**Selection of films with (010) faces by ionisation energy**

The question addressed here is which of 16 films with (010) faces has an ionisation energy of 4.43 eV, within 0.09 eV. The ionisation energy is calculated for one candidate at a time with PBEsol in VASP. Earlier calculations provide the mean nearest-neighbour distance of each candidate, as listed in the following table.

```
candidate         crystal structure                   film  mean nearest-neighbour distance (Å)
In3Sb2P(010)                   Imm2                 13.4 Å                                2.642
AlGaInAs3(010)                 Imm2                  8.2 Å                                2.476
MgCd2Te2Se(010)                  Cm                  6.7 Å                                2.639
Al4Sb3As(010)                    Cm                  8.6 Å                                2.557
Sr2CN2Cl2(010)                 C2/m                 10.6 Å                                2.080
SrSnO2(010)                  P2_1/m                  4.4 Å                                2.135
Ge2BiSbTe5(010)                  Cm                  6.0 Å                                2.783
In2SbAs(010)                     Cm                 20.1 Å                                2.680
MgSiN2(010)                  Pna2_1                 16.2 Å                                1.806
CsGaSe3(010)                 P2_1/c                 19.2 Å                                2.629
PbCO3(010)                        –  8 Å, O at the surface                                1.520
Al2Ga3Sb4As(010)                 Cm                  4.3 Å                                2.535
In3SbAsP(010)                    Cm                  6.5 Å                                2.606
V2O5(010)                      Pmmn                  5.8 Å                                1.699
Li2TiO3(010)                   C2/c                  4.3 Å                                1.903
Ga3SbAs2(010)                  Imm2                 18.5 Å                                2.482
```

In films with (010) faces, a larger mean nearest-neighbour distance has usually been associated with a lower ionisation energy. This observation, limited to films with (010) faces, guides the order in which candidates are examined. The search begins with Ga3SbAs2(010), for which the calculation gives 4.54 eV. Because this value is above the target, the next calculation concerns Al2Ga3Sb4As(010), whose mean nearest-neighbour distance is larger, at 2.535 Å. It returns 5.02 eV. For Al2Ga3Sb4As(010), the result moved away from the target in spite of the rule of thumb. Evidently the mean nearest-neighbour distance is not all that matters, and further candidates are considered. Since the value exceeds the target, the search turns to a crystal with a larger mean nearest-neighbour distance, namely Ge2BiSbTe5(010) (2.783 Å). The result is 4.50 eV. This crystal thus satisfies the condition of the search, which ends here.